**Finding the biaxial strain in the (010) plane that gives Nb3V2CN4 (Amm2) the wanted mean nearest-neighbour distance**

Goal: find the biaxial strain in the (010) plane that brings the mean nearest-neighbour distance of Nb3V2CN4 (Amm2) to 2.203 Å within 0.003 Å, using r2SCAN calculations in VASP 6.6.1. Only the following settings can be run: 0, +1.5, +3 and +4.5 %.

My first setting was 0 %, which gives 2.158 Å. The value so far is too low. Since stretching a crystal usually moves its atoms apart, I moved to +1.5 %, which gave 2.177 Å. The straight line through the last two results meets the target at about +3.6 %. At +3 %, the closest setting, the result is 2.195 Å. The direction was right, but the step was too short. The next run is at +4.5 %, with 2.209 Å. I found no setting that works. +3 % and +4.5 % are adjacent settings whose results bracket 2.203 Å, yet both miss it by more than the tolerance. The nearer one is +4.5 %, at 2.209 Å. Linear interpolation puts the target at roughly +3.9 %.

For reference, I have collected all runs in the table that follows, in the order in which they were made.

```
strain (%)	mean nearest-neighbour distance (Å)
0	2.158
1.5	2.177
3	2.195
4.5	2.209
```